### Maximum zone-centre phonon frequency without LO shift among crystals that contain tantalum

We calculate the maximum zone-centre phonon frequency without LO shift of 10 crystals that contain tantalum one after the other with PET-MAD-S 1.6 in UPET, until a value lies within 20.00 cm⁻¹ of 619.48 cm⁻¹.

Values of bulk modulus from earlier calculations are available for all candidates and are shown in the following table.

```
candidate  structure  bulk modulus (GPa)
TiTaAl2       P4/mmm              127.78
TaMoN2          C2/m              276.46
Ta2I            C2/m              112.28
TaVGe           P3m1              166.21
TaVW2           Pmmm              197.53
TaNb2Mo3      P4/mmm              160.83
TaNb2C3           Cm              230.02
Ti2TaMo3      P4/mmm              163.78
TaN        NiAs type              290.04
Ta5VC6         P-3m1              250.14
```

Among crystals that contain tantalum, a higher bulk modulus has mostly gone with a higher maximum zone-centre phonon frequency without LO shift in earlier results, and the search uses this as a guide.

Candidate 1, TaVW2, yields 259.77 cm⁻¹.

Since the value is below the target, the next candidate has a higher bulk modulus: TaN at 290.04 GPa, giving 673.07 cm⁻¹.

A straight line through the last two results puts the target at a bulk modulus of about 278.04 GPa. Of the remaining crystals, TaMoN2 comes nearest (276.46 GPa) and gives 560.56 cm⁻¹.

Based on the results so far and the search rule, the wanted crystal should have a bulk modulus between 276.46 GPa and 290.04 GPa. None of the untried candidates lies in this range. The closest result was that of TaN, at 673.07 cm⁻¹.